A target minimum direct gap among crystals that contain silicon

The question is which of 14 crystals that contain silicon reaches a minimum direct gap of 4.4 eV, with a tolerance of 0.1 eV. PBEsol calculations in VASP test one candidate at a time. The structures used here had earlier been relaxed with PBE. The mean atomic mass of each candidate is already known:

```json
[
  {"candidate": "Ge2SiN4", "structure": "R3m", "mean atomic mass (u)": 32.77},
  {"candidate": "In2Si2O7", "structure": "C2/m", "mean atomic mass (u)": 36.16},
  {"candidate": "Si4GeC5", "structure": "P3m1", "mean atomic mass (u)": 24.50},
  {"candidate": "Zr3Si3N8", "structure": "Imm2", "mean atomic mass (u)": 33.57},
  {"candidate": "Si3Ge2O10", "structure": "C2", "mean atomic mass (u)": 25.97},
  {"candidate": "SnSiO4", "structure": "I4_1/amd", "mean atomic mass (u)": 35.13},
  {"candidate": "Si4Ge", "structure": "C2/m", "mean atomic mass (u)": 36.99},
  {"candidate": "SiGe", "structure": "wurtzite", "mean atomic mass (u)": 50.36},
  {"candidate": "Cd2SiO4", "structure": "Pbam", "mean atomic mass (u)": 45.27},
  {"candidate": "HfSi2SnO8", "structure": "Cmmm", "mean atomic mass (u)": 40.11},
  {"candidate": "Zr3SiO8", "structure": "P-4m2", "mean atomic mass (u)": 35.81},
  {"candidate": "Si4GeC5", "structure": "R3m", "mean atomic mass (u)": 24.50},
  {"candidate": "Sc2Si2O7", "structure": "C2/m", "mean atomic mass (u)": 23.46},
  {"candidate": "Lu2Si3N4O3", "structure": "P-42_1m", "mean atomic mass (u)": 44.85}
]
```

Within crystals that contain silicon, mean atomic mass and minimum direct gap mostly move in opposite directions in earlier results, with a higher mean atomic mass giving a smaller minimum direct gap. This guides which candidate comes next.

The search starts with Lu2Si3N4O3, which gives 3.2 eV.

The result is too low. Next is Si4Ge, whose mean atomic mass is lower at 36.99 u, and it gives 0.8 eV.

Against expectation, the value for Si4Ge moves off target. Other factors besides mean atomic mass play a part, and the search goes on. Since the value is too low, Sc2Si2O7 follows, with its lower mean atomic mass of 23.46 u. The result is 4.5 eV.

This crystal is the one that was looked for, so the search ends here.